Among 10 films that contain gallium, we look for one with an ionisation energy of 4.7 eV, within 0.1 eV. The ionisation energy is calculated with PBE in GPAW for one candidate after another. Before these calculations, the structures were relaxed with a different method, PBEsol.

For each candidate, the table lists the band gap from earlier calculations.

```
candidate            crystal structure                    film  band gap (eV)
GaN(110)                   zinc blende                  11.1 Å            1.6
GaInO3(10-11)                      R-3                   8.6 Å            1.3
Al4Ga2Sb3As3(11-20)                  –  9 Å, As at the surface            0.8
Ga3As2P(10-10)                  P6_3mc                   6.8 Å            1.1
Ga3AsP2(100)                      Imm2                   7.8 Å            1.2
GaInSb2(11-20)                    P3m1                   6.7 Å            0.5
Ba3GaN3(0001)                        –  8 Å, Ga at the surface            0.6
Al4GaP5(100)                       I-4                  17.3 Å            0.9
Al2GaN3(11-20)                    P3m1                   9.4 Å            2.3
AlGa2AsP2(010)                      Cm                   7.8 Å            1.2
```

We let earlier results for films that contain gallium guide the choice. In those, a larger band gap mostly came with a higher ionisation energy.

1. First we calculate Al2GaN3(11-20) and find 5.7 eV.
2. Too high, then, and so the next candidate should have a smaller band gap. We take GaN(110) (1.6 eV) and find 5.8 eV.
3. Here the rule of thumb fails: the result for GaN(110) moved away from the target. The band gap alone does not fix the outcome, and we keep searching. Since we are above the target, we choose a crystal with a smaller band gap. Al4GaP5(100), at 0.9 eV, gives 5.6 eV.
4. This is too high, so we turn to a crystal with a smaller band gap: GaInSb2(11-20), whose band gap is 0.5 eV. It gives 4.7 eV.

This is the crystal we were looking for, and the search ends here after four runs.